### Density of Si3SnO8 (C2/m) as a function of biaxial strain in the (010) plane

Search over biaxial strain in the (010) plane for Si3SnO8 (C2/m). Target density: 5.44 g/cm³ ± 0.01 g/cm³. Method r2SCAN, program VASP. The available settings are -3, -2, -1 and 0 %, and no others can be run.

At 0 % the result is 5.22 g/cm³. Current result: too low. Because stretching a crystal usually lowers its density, −1 % is the setting to try next. The run gives 5.29 g/cm³. Straight-line estimate: −3.1 %. Next run at −3 %, the nearest available, returns 5.44 g/cm³. That meets the target of 5.44 g/cm³ within tolerance. Search closed after three runs.